At which biaxial strain in its plane does the ionisation energy of Zr4Se7S (single layer) reach 6.38 eV, within 0.02 eV? This is determined here through HSE06@PBE calculations in GPAW. The geometries were not optimised in these runs but taken from relaxations performed with PBE. Results can be obtained at -1.5, 0, +1.5 and +3 %. Intermediate or additional settings are not available.

At 0 %, the initial calculation yields 6.13 eV. Being too low, the result calls for a second run to establish the direction. At +3 %, the value is 6.38 eV. The value is sufficiently close to the target of 6.38 eV, and the search is complete after two runs.